At which share of S replaced by O does the density of BeS (zinc blende) reach 3.012 g/cm³, to within 0.030 g/cm³? Calculations with PBEsol in VASP answer the question. The available runs cover 0, 25, 75 and 100 % and nothing in between.

We start at 0 % and obtain 2.405 g/cm³. With the first run at an extreme setting already falling short, the search can move in one direction only. It continues with 25 % and obtains 2.548 g/cm³. The last step was in the right direction but too small. Pushing on to 100 % gives 3.020 g/cm³. This result falls inside the tolerance, and the search stops here. An interpolation between the runs places exactly 3.012 g/cm³ near 98.7 %.